The question is which of 14 crystals that contain magnesium has a band gap equal to 2.48 eV to within 0.20 eV. Candidates are calculated one after another with BLYP, using Quantum ESPRESSO. Structural relaxation was performed separately, with PBEsol.

For guidance, the previously known mean atomic mass of each candidate is listed.

| candidate | mean atomic mass (u) |
|---|---|
| MgS (P6_3mc) | 28.18 |
| MgZn3Te4 (P-43m) | 91.36 |
| Mg4OF6 (P4_2/nmc) | 20.66 |
| Mg2SiO4 (spinel) | 20.10 |
| MgCo4NiO8 (F-43m) | 31.91 |
| MgZn5O6 (P31m) | 37.27 |
| Mg2Fe3Co3C2 (P4mm) | 41.70 |
| MgIn2S4 (spinel) | 54.60 |
| MgGeN2 (R3m) | 31.24 |
| Ca2Mg2OF6 (Pmmn) | 23.52 |
| MgZn2Cd3O6 (Cm) | 49.02 |
| MgBe3Te4 (P-43m) | 70.22 |
| CaMg7O2F12 (Pm) | 21.37 |
| MgCdTe2 (P-4m2) | 97.98 |

Earlier results for crystals that contain magnesium show that those with a higher mean atomic mass mostly have a smaller band gap. This guides the choice of candidates. The search begins with MgCo4NiO8, which gives 0.00 eV. To raise the result, Mg4OF6 is chosen, whose mean atomic mass is lower (20.66 u). Its value is 5.55 eV. From a linear estimate, the target corresponds to a mean atomic mass near 26.88 u. MgS, with 28.18 u, is the nearest remaining choice and gives 3.61 eV. Joining the last two results by a straight line gives a mean atomic mass of about 32.56 u for the target. The closest candidate left is MgGeN2, at 31.24 u, which yields 0.36 eV. The search ends here without a candidate. According to the rule that guided it and the values computed so far, the wanted crystal would have a mean atomic mass from 28.18 u to 31.24 u, and none of the candidates not yet computed lies in that interval. Of the crystals computed, MgS came closest, at 3.61 eV.